The task is to find the biaxial strain in the (0001) plane that brings the density of AlGaIn2N4 (P3m1) to 6.06 g/cm³, within 0.01 g/cm³, with PBEsol calculations in VASP. Runs could be performed at -1.6, -0.8, 0, +0.8 and +1.6 % and at no other settings.

The search starts at 0 %, which gives 6.03 g/cm³.

Since stretching a crystal usually lowers its density and the present value is too low, −0.8 % is the natural next setting. It yields 6.10 g/cm³. The search ends without a match. The settings −0.8 % and 0 % are neighbours whose results bracket the target of 6.06 g/cm³, though both miss the tolerance. The closest result is that of 0 %, at 6.03 g/cm³, and a linear estimate puts the target at about −0.34 %.